## Share of O replaced by S needed to reach a target maximum gap near the Fermi level in SrSnO3 (Imma)

For SrSnO3 (Imma), the question is which share of O replaced by S gives a maximum gap near the Fermi level of 1.56 eV, within 0.02 eV. Calculations with PBEsol, run in the unnamed code, are used to answer it. Keep in mind that runs exist only for 0, 2.78, 4.17 and 16.67 %, so the answer must be one of these settings.

Run one is made at 2.78 %. It gives 1.62 eV. The value is above the target. One run alone does not show the direction, so we try 4.17 % next and obtain 1.56 eV. The value is within the tolerance, which completes the search after two runs.